**Screening films that contain aluminium for a specified band gap**

The target is a band gap of 1.62 eV, within 0.06 eV, among 13 films that contain aluminium. Calculations with LDA in VASP were done for one candidate at a time. For each of the candidates, the mean nearest-neighbour distance is known from previous calculations. These values are given below.

```
candidate          crystal structure                    film  mean nearest-neighbour distance (Å)
Al5Co2(001)                     C2/m                  17.8 Å                                2.420
AlIr(110)                  CsCl type                   4.2 Å                                2.573
AlGaO3(001)                     C2/m                  11.0 Å                                1.832
AlIn4As2P3(11-20)                R3m                   6.2 Å                                2.483
NaAlSi(100)                   P4/nmm                  10.2 Å                                2.674
ScAlO3(11-20)                    R-3                   5.0 Å                                1.858
AlGa2P3(11-20)                  P3m1                   7.7 Å                                2.315
Nb2AlN3(11-20)                     –  9 Å, Al at the surface                                2.077
AlP(10-10)                  wurtzite                  13.3 Å                                2.321
Al2InAs3(100)                  I-4m2                   8.2 Å                                2.459
NbAlRu2(110)                 Heusler                   4.3 Å                                2.505
Al2Ga2InAs5(010)                Imm2                   8.1 Å                                2.440
TiAl3(100)                    I4/mmm                   3.8 Å                                2.660
```

Previous results indicate that, for films that contain aluminium, those with a larger mean nearest-neighbour distance tend to have a smaller band gap. I used this to select the candidates.

For the first candidate, Al2Ga2InAs5(010), the band gap is 0.89 eV. As this is too low, a crystal with a smaller mean nearest-neighbour distance was needed, and AlGa2P3(11-20), at 2.315 Å, gives 1.13 eV. The last two results give a linear estimate of about 2.060 Å for the mean nearest-neighbour distance. Among those left, Nb2AlN3(11-20) comes nearest at 2.077 Å, and its result is 0.00 eV. Nb2AlN3(11-20) gives a result further from the target, which goes against the rule of thumb and shows that the mean nearest-neighbour distance is not all that counts. The search continues below. Since the result is too low, I moved to AlGaO3(001), whose mean nearest-neighbour distance is smaller at 1.832 Å, and this gives 1.61 eV. This is close enough to 1.62 eV to meet the tolerance, so this crystal is the one that was wanted.